**Selecting from films with (100) faces by density of states near the Fermi level**

This search covers 13 films with (100) faces and targets a density of states near the Fermi level of 1.232 states/eV per atom within 0.030 states/eV per atom. The density of states near the Fermi level is calculated for each candidate in turn, with PBE in Quantum ESPRESSO. For each candidate, the mean nearest-neighbour distance is already known from earlier calculations:

```
candidate       crystal structure                     film  mean nearest-neighbour distance (Å)
HfNb3N4(100)                 Imm2                    6.0 Å                                2.085
Zr2HfN3(100)                 C2/m                   13.7 Å                                2.222
LaRh2As2(100)              P4/nmm                    8.7 Å                                2.577
NiPdB(100)                 Pmn2_1                    7.7 Å                                1.989
WP2(100)                     C2/m                   11.2 Å                                2.422
Pt5Re2Mo3(100)                  –  11 Å, Re at the surface                                2.675
Ti4CN(100)                   C2/m                   13.4 Å                                2.072
Co2NiIr(100)               P2_1/m                    5.1 Å                                2.415
VWO4(100)                    Cmmm                   10.0 Å                                1.904
Ni4ReMo(100)                 C2/m                   15.3 Å                                2.521
Y3Ag2(100)                      –   8 Å, Ag at the surface                                2.983
TiCu2Mo(100)               Pmn2_1                    4.4 Å                                2.442
TiTa2Mo3(100)                   –  10 Å, Ti at the surface                                2.694
```

We are guided by a trend from earlier results for films with (100) faces: a larger mean nearest-neighbour distance mostly comes with a higher density of states near the Fermi level.

Zr2HfN3(100) comes first, and its density of states near the Fermi level is 0.353 states/eV per atom.

The value is too low, and TiTa2Mo3(100), having a larger mean nearest-neighbour distance of 2.694 Å, is therefore examined. It gives 1.240 states/eV per atom.

This crystal fits the search, and no further candidates need to be checked.